For K2TaNbO6 (P4/mmm), the biaxial strain in the (001) plane is varied until the mean nearest-neighbour distance is 2.188 Å within 0.002 Å. Each run is a PBE calculation in CP2K. Runs are possible only at -1, 0, +1 and +2 %.

At 0 % the result is 2.174 Å. Stretching a crystal usually moves its atoms apart. With the current value too low, that points to +1 %, which gives 2.182 Å.

A straight line through the last two runs reaches the target at about +1.8 %. The nearest available setting is +2 %, which gives 2.189 Å. Target reached within the tolerance after three runs, so no further runs are needed.